Searching among crystals that contain aluminium for a given minimum direct gap

We look for a minimum direct gap of 2.39 eV, within 0.05 eV, among 11 crystals that contain aluminium. The candidates are calculated one after the other with optB88-vdW, run in Quantum ESPRESSO 7.5. Before these calculations, each structure had been relaxed with PBEsol.

The table below gives the mean atomic mass of each candidate, which is known in advance.

```
candidate         mean atomic mass (u)
GaAl3As4 (Pmm2)                   56.3
AlIn4N5 (C2/m)                    55.6
Al3GaO6 (R3)                      24.7
AlP (wurtzite)                    29.0
Al3InN4 (Pm)                      31.5
Y2ScAl2N5 (R3m)                   34.7
AlGa2AsP2 (P3m1)                  50.5
Sc2AlN3 (P-3m1)                   26.5
YAlGa2N4 (P-42m)                  38.9
ScAl2In2N5 (R3m)                  39.9
Ga3AlN4 (P-43m)                   36.5
```

Earlier results for crystals that contain aluminium show that those with a higher mean atomic mass mostly have a smaller minimum direct gap. We use this to guide the choice.

1. We begin with YAlGa2N4. Its minimum direct gap comes out as 2.26 eV.
2. The result falls short of the target. So we look for a lower mean atomic mass and take Ga3AlN4, with 36.5 u. Its result is 2.40 eV.

This is within the tolerance of the target, so this crystal is the one we were looking for.